**Finding the biaxial strain in the (0001) plane that gives Al5InN6 (P31m) a chosen strain normal to the plane**

Our task is to find the biaxial strain in the (0001) plane for which the strain normal to the plane of Al5InN6 (P31m) comes to 0.8 %, allowing a deviation of 0.2 %. The calculations are done with PBEsol+D3(BJ) in VASP 6.6.1. Only a fixed set of settings is available for the runs, namely -3, -1.5, +1.5 and +3 %.

Our first calculation is at +1.5 %. The result is -1.0 %. The result so far is too low. Since a crystal that is stretched in a plane usually gets thinner across it, the next setting should lie on the side that corrects this, so we ran -1.5 %, which gave 0.9 %.

This meets the target within the tolerance, and the search stops here. All together, two runs were made. Interpolated between the runs we have, a value of exactly 0.8 % lies at about -1.34 %.